PBEsol calculations with VASP 6.6.1 locate the pressure giving Mg2Zn3O5 (R3m) a density of 4.594 g/cm³ (tolerance 0.007 g/cm³). The accessible settings are restricted to 0, 1.5, 3 and 4.5 GPa.

A first calculation at 0 GPa yields 4.549 g/cm³.

Because pressure raises the density, a value that is too low points to 1.5 GPa. It gives 4.598 g/cm³.

This satisfies the tolerance, and the search is complete after two runs.

Interpolated, the setting for exactly 4.594 g/cm³ is about 1.38 GPa.